Goal: a minimum optical phonon frequency of 23.2 cm⁻¹, within 2.0 cm⁻¹, among 11 crystals of space group P3m1. Method PET-OMat-S, program UPET, one crystal per run.

Candidates with their bulk modulus, as calculated before:

| candidate | bulk modulus (GPa) |
|---|---|
| CdGeSbN | 54 |
| Cr2WMoN4 | 287 |
| Mg3Hg3Te5Se | 35 |
| MgPbTeSe | 32 |
| ZnCdHgSe3 | 46 |
| Pb4TeSeS2 | 30 |
| TaMoN | 247 |
| InCuSn | 50 |
| Si5Ge7 | 69 |
| AlIn5As3N3 | 71 |
| NiIrRu2 | 272 |

Among crystals of space group P3m1, those with a higher bulk modulus have mostly had a higher minimum optical phonon frequency in earlier results, so the search uses bulk modulus as a guide.

Began with CdGeSbN, which gives 56.2 cm⁻¹.

Above target, so lower bulk modulus next: Pb4TeSeS2, bulk modulus 30 GPa, gives 22.5 cm⁻¹.

This crystal fits. No further candidates checked.